## Choice of the biaxial strain in the (0001) plane for a wanted density in PtSiSnC (P3m1)

For PtSiSnC (P3m1), a density of 8.60 g/cm³ is wanted, within 0.01 g/cm³. The biaxial strain in the (0001) plane that gives it is found from optB88-vdW calculations in SIESTA. Available settings: -0.75, 0, +0.75 and +1.5 %. No other settings can be run.

The search is started at 0 %. The result is 8.69 g/cm³. The present value is too high. The side to search is set by a known relation: stretching a crystal usually lowers its density. Accordingly +0.75 % is used. It yields 8.60 g/cm³. The target of 8.60 g/cm³ is therefore reached within the tolerance. The search stops here.